Goal: find the share of Mg replaced by Cd at which MgO (rock salt) has a Poisson's ratio of 0.19, within 0.01. We use PBEsol calculations in VASP. Values are available at 0, 25, 50, 75 and 100 %. Other settings have no entries.

Run 1 is at 100 %. The result is 0.35. The first run used a setting at one end of the range. Its result was too high. Only settings on one side are left. The next run uses 75 % and gives 0.33. The last step went the right way but not far enough. The next run is at 50 %, further on. It gives 0.30. The last step helped, but not enough. Next is 0 %. It gives 0.19. This matches the target of 0.19 within the tolerance. The search stops after four runs.